The question was at which share of In replaced by Al the band gap of InN (wurtzite) would reach 0.7 eV, within 0.2 eV. Calculations with PBE in VASP were used to answer it. Only the settings 0, 37.5, 62.5, 87.5 and 100 % were open to calculation.

The search began at 100 %, where the value came out at 4.1 eV. The first run used the extreme setting at one end of the available range, and its value was already too high. Only settings on one side of it could therefore bring the value down, and the next run used 87.5 %, which gave 3.0 eV. The last two runs, joined by a straight line, pointed to about 61 %. The next run was therefore made at 62.5 %, the nearest setting available, and gave 1.7 eV. By a linear estimate through the last two points, the target lay at about 43 %. At 37.5 %, the nearest setting that could be used, the result was 0.8 eV. It fell within the tolerance, so the search stopped at this point.

All calculations mentioned in this section appear below, listed in the sequence in which they were run.

```
share replaced (%)	band gap (eV)
100	4.1
87.5	3.0
62.5	1.7
37.5	0.8
```